The goal is a crystal with a work function of 3.56 eV. A deviation of up to 0.06 eV is accepted. There are 9 films with (001) faces that contain silicon to choose from. We calculate them one by one with PBEsol in VASP 6.6.1.

The following table lists the mean nearest-neighbour distance of the candidates. All values come from earlier calculations.

| candidate | crystal structure | film | mean nearest-neighbour distance (Å) |
|---|---|---|---|
| CoNi2Si6(001) | Immm | 22.6 Å | 2.297 |
| CaSi(001) | Cmcm | 7.7 Å | 2.725 |
| Si2C3(001) | – | 8 Å, Si at the surface | 1.645 |
| Ti2Al3Si(001) | – | 12 Å, Si at the surface | 2.719 |
| OsSi(001) | P2_13 | 9.5 Å | 2.370 |
| RuSi(001) | P2_13 | 4.7 Å | 2.381 |
| Hf3Pd3Si2Pb(001) | – | 11 Å, Pb at the surface | 2.564 |
| WSi2(001) | I4/mmm | 15.7 Å | 2.568 |
| Ta2WSi6(001) | C222 | 19.6 Å | 2.547 |

In earlier results for films with (001) faces that contain silicon, the mean nearest-neighbour distance and the work function mostly move in opposite directions. A larger mean nearest-neighbour distance thus points to a smaller work function. This guides the choice.

The search begins with Hf3Pd3Si2Pb(001), which gives a work function of 4.04 eV.

Too high. The next candidate should have a larger mean nearest-neighbour distance. CaSi(001), at 2.725 Å, gives 3.49 eV.

A linear estimate from the last two results points to a mean nearest-neighbour distance near 2.705 Å. The closest remaining candidate is Ti2Al3Si(001) (2.719 Å). Its result is 3.97 eV.

The target was 3.56 eV. By the data and the search rule, the wanted mean nearest-neighbour distance lies between 2.719 Å and 2.725 Å. None of the remaining candidates lies in this range. The closest was CaSi(001), at 3.49 eV. So the search found no crystal.